Among 14 crystals of space group R3m, I looked for one with a maximum zone-centre phonon frequency without LO shift of 610.07 cm⁻¹ to within 20.00 cm⁻¹. The calculations were done with PET-MAD-S 1.6 in UPET, one candidate at a time. For reference, these are the volumes per atom of the candidates, known from earlier calculations:

| candidate | volume per atom (Å³) |
|---|---|
| InBP2 | 18.159 |
| AlGa3TlP5 | 21.658 |
| In4SbAs2P | 29.223 |
| Al7P3N4 | 14.127 |
| TaSi8SnC10 | 11.293 |
| MgHgSe2 | 28.034 |
| Zn4CdSe2S3 | 21.958 |
| BeCd4Te5 | 32.624 |
| In5Sb4As | 33.588 |
| GeTe | 27.849 |
| CdPbP2 | 27.176 |
| Ga7Sb5As2 | 27.154 |
| ZnAlGaO4 | 10.287 |
| Al4Sb3As | 27.847 |

For crystals of space group R3m, earlier results suggest that the volume per atom and the maximum zone-centre phonon frequency without LO shift mostly move in opposite directions: a larger volume per atom tends to mean a lower maximum zone-centre phonon frequency without LO shift. I chose the candidates with this in mind.

The first candidate was GeTe, with a maximum zone-centre phonon frequency without LO shift of 147.06 cm⁻¹. The value is too low, so the next choice was TaSi8SnC10, whose volume per atom is smaller at 11.293 Å³. It came out at 919.94 cm⁻¹. A straight line through the last two results puts the target at a volume per atom of about 17.931 Å³. Of the candidates left, InBP2 comes nearest, at 18.159 Å³, and it gave 717.69 cm⁻¹. The linear estimate from the last two results is a volume per atom of about 21.812 Å³. The remaining candidate nearest to that is Zn4CdSe2S3, at 21.958 Å³, and it gave 333.19 cm⁻¹. Drawing a straight line through the last two results, the target should lie near a volume per atom of 19.222 Å³. The closest remaining candidate is AlGa3TlP5 (21.658 Å³), which gave 445.13 cm⁻¹. After five runs, the search has come up empty. Going by the results so far and the rule we used to steer it, the crystal we want should have a volume per atom between 18.159 Å³ and 21.658 Å³, but none of the remaining candidates falls in that range. The closest we got was InBP2, at 717.69 cm⁻¹.